The aim is to find the biaxial strain in the (001) plane at which the density of Al2NiRh (P4/mmm) reaches 6.869 g/cm³, within 0.006 g/cm³. Calculations with RPBE in GPAW 26.7.0 are used to answer this. Calculations are available only at -3.6, -2.4, -1.2 and 0 %, so the question can be answered only for these settings.

At 0 %, the initial calculation yields 6.779 g/cm³.

As the result is too low and stretching a crystal usually lowers its density, the search moves to −2.4 %. That run gives 6.867 g/cm³.

This lies within the tolerance, and the search ends.